Of 11 crystals that contain cadmium, one was sought with a formation energy of -1.61 eV/atom, within 0.06 eV/atom. The formation energy was calculated candidate by candidate, using PBE in VASP. Known from previous calculations, the mean nearest-neighbour distance of the candidates was as follows.

```
candidate      structure  mean nearest-neighbour distance (Å)
V2CdGeO6              R3                                1.924
Mg2Zn2CdO5           R3m                                2.008
Zn7CdTe8             R3m                                2.684
Cd2HgO3               Cm                                2.234
Mg2Cd3SeS4           R3m                                2.519
CdBi2             P6/mmm                                3.283
MgCdSe2           P6_3mc                                2.620
Cs2CdPbBr2Cl4     P4/mmm                                2.969
ScCdAg2          Heusler                                2.936
Ca3CdC4O12           P-1                                1.509
Mg2CdSnO4           P4mm                                2.089
```

Earlier results for crystals that contain cadmium showed that those with a larger mean nearest-neighbour distance mostly had a higher formation energy. This guided the choice of candidates. A first calculation on Cs2CdPbBr2Cl4 gave a formation energy of -1.47 eV/atom. To bring the value down toward the target, a smaller mean nearest-neighbour distance was tried: ScCdAg2, at 2.936 Å, which gave -0.25 eV/atom. For ScCdAg2, the result moved away from the target, against the expected trend. The mean nearest-neighbour distance alone did not settle it. The search was continued. Result too high. Moved to a smaller mean nearest-neighbour distance with Mg2Zn2CdO5 (2.008 Å): -1.80 eV/atom. A straight line through the last two results put the target at a mean nearest-neighbour distance of about 2.122 Å. Of those left, Mg2CdSnO4 came nearest (2.089 Å) and gave -1.62 eV/atom. Its result lay within the tolerance, so this was the crystal looked for. The search ended after four runs.